Which of 10 crystals of four elements has a density of 6.17 g/cm³, within 0.10 g/cm³, is determined with MACE-MPA-0+D3(BJ) in MACE, the density being calculated for one candidate at a time. Each candidate is listed below with its mean atomic mass, known in advance.

```
candidate  structure  mean atomic mass (u)
ZnCdPbO4        Pmma                  64.1
GaBSbP          P3m1                  58.3
MgZn2CdO4        R3m                  41.4
ScAlGa2O6         Cm                  30.7
InAgTeS           C2                  95.6
ScNbPb2O6       Pmm2                  64.8
TiSnPb2O6       P4mm                  67.7
GaInCdO4        Imma                  51.6
HfTi2SiO8         Pm                  35.9
Al2GaBP4          Pm                  32.3
```

Among crystals of four elements, a higher density is mostly seen where the mean atomic mass is higher, according to earlier results. This guides the selection.

1. For Al2GaBP4, taken first, the density is found to be 3.00 g/cm³.
2. The result falls short of the target, and a candidate with a higher mean atomic mass is therefore chosen, namely TiSnPb2O6 (67.7 u). It yields 8.39 g/cm³.
3. Linear estimation from the last two results gives a mean atomic mass of about 53.1 u. The nearest remaining candidate, GaInCdO4 (51.6 u), is calculated and gives 6.65 g/cm³.
4. With a straight line through the last two results, the target is placed at a mean atomic mass of about 47.2 u. Of the candidates left, MgZn2CdO4 is nearest, at 41.4 u, and the result is 5.25 g/cm³.

The search ends without a match. The mean atomic mass of the wanted crystal is placed between 41.4 u and 51.6 u by the results so far and by the rule that guided the search. None of the candidates not yet tried lies in that range. Closest was GaInCdO4, at 6.65 g/cm³.